The task is to find the biaxial strain in the (110) plane that brings the density of VAu4 (I4/m) to 15.945 g/cm³, within 0.020 g/cm³. Each run is a SevenNet-l3i5 calculation in SevenNet 0.13.0. Runs are available only at -2.4, -1.2, 0, +1.2 and +2.4 %.

First run: at 0 %, the result is 16.054 g/cm³.

At this point the value is too high. A known fact helps here: stretching a crystal usually lowers its density. It points the search toward +2.4 %. The value for +2.4 % is 15.812 g/cm³.

By a linear estimate, the target lies at about +1.1 %. The nearest setting available is +1.2 %, which yields 15.942 g/cm³.

That result is close enough to the target of 15.945 g/cm³. The search stops here.

The table lists every run described above, in the order in which it was made.

| strain (%) | density (g/cm³) |
|---|---|
| 0 | 16.054 |
| 2.4 | 15.812 |
| 1.2 | 15.942 |